At which biaxial strain in the (0001) plane does the density of CdHgS2 (P3m1) reach 6.300 g/cm³, within 0.010 g/cm³? PBEsol calculations in VASP 6.6.1 answer this. No setting other than -1.2, 0, +1.2 and +2.4 % can be run.

The first run, at 0 %, gives 6.220 g/cm³.

So far the result is too low. Because stretching a crystal usually lowers its density, the search moves to -1.2 %. The result there is 6.300 g/cm³.

This matches the target within the tolerance. The search ends here, after two runs.